Thickness of a film with (0001) faces and the mean nearest-neighbour distance of ZnSnO3 (R-3): locating a target value

Find the thickness of a film with (0001) faces for which the mean nearest-neighbour distance of ZnSnO3 (R-3) equals 2.031 Å, within 0.004 Å. The calculations use PBE and run in VASP 6.6.1. A calculation is possible at 4.8, 9.5, 14.3 and 19.1 Å, but at no other setting.

The first run is at 9.5 Å. It gives 2.002 Å. The value is below the target. We do not yet know the direction. A second run at 4.8 Å gives 1.955 Å.

The last step went the wrong way. So the next run is at 14.3 Å, on the other side. It gives 2.021 Å. The last step went the right way, but not far enough. So the next run is at 19.1 Å, further on. It gives 2.030 Å. This value is close enough to the target of 2.031 Å. The search stops here.